**Finding the biaxial strain in the (110) plane that gives MgZnGa4O8 (F-43m) a chosen strain normal to the plane**

We want the biaxial strain in the (110) plane that brings the strain normal to the plane of MgZnGa4O8 (F-43m) to -1.6 %. A deviation of up to 0.2 % is accepted. The runs use SevenNet-l3i5, in SevenNet 0.13.0. We can only run the calculations at -2.4, -1.2, +1.2 and +2.4 %.

We start at -1.2 %. The result is 1.0 %. So far the value is too high. Since a crystal that is stretched in a plane usually gets thinner across it, the search moves to +2.4 %. The result is -1.7 %. The result falls within the tolerance. No further runs are needed. To hit -1.6 % exactly, one would need about +2.27 %, by interpolation between the runs.